**Computational search for a given degree of spin polarisation near the Fermi level in crystals that contain praseodymium**

The search concerns which of 10 crystals that contain praseodymium has a degree of spin polarisation near the Fermi level of 80.54 % to within 1.00 %. Candidates are evaluated one by one using PBE in VASP. The mean nearest-neighbour distance of each candidate, as known from earlier calculations, is listed in the following table.

| candidate | structure | mean nearest-neighbour distance (Å) |
|---|---|---|
| PrVSO2 | P4/mmm | 2.2053 |
| PrZn5 | P6/mmm | 2.7252 |
| Pr2O3 | P-3m1 | 2.3769 |
| Pr2VCrO6 | P4/mmm | 2.0918 |
| PrAlSO2 | P4/mmm | 2.1778 |
| PrMnSO2 | P4/mmm | 2.2126 |
| PrP | rock salt | 2.9288 |
| PrRh3C2 | P6/mmm | 2.3516 |
| PrCdAu | P6_3/mmc | 3.0088 |
| PrTl3 | Cu3Au type | 3.4349 |

The choice of candidates is guided by earlier results for crystals that contain praseodymium, in which those with a larger mean nearest-neighbour distance mostly show a lower degree of spin polarisation near the Fermi level.

The search begins with PrP, for which a degree of spin polarisation near the Fermi level of 97.41 % is calculated. The result lies above the target, and the next candidate is therefore PrTl3, whose mean nearest-neighbour distance is larger at 3.4349 Å. A value of 54.27 % is obtained. From a straight line through the two most recent results, a mean nearest-neighbour distance of about 3.1267 Å is expected to meet the target. PrCdAu (3.0088 Å) comes closest among those left and gives 63.51 %. The wanted crystal could not be located among the candidates examined. It is inferred from the results and the governing rule that its mean nearest-neighbour distance lies between 2.9288 Å and 3.0088 Å, a range in which no untried candidate is found. Across the three runs performed, the closest value, 97.41 %, was computed for PrP.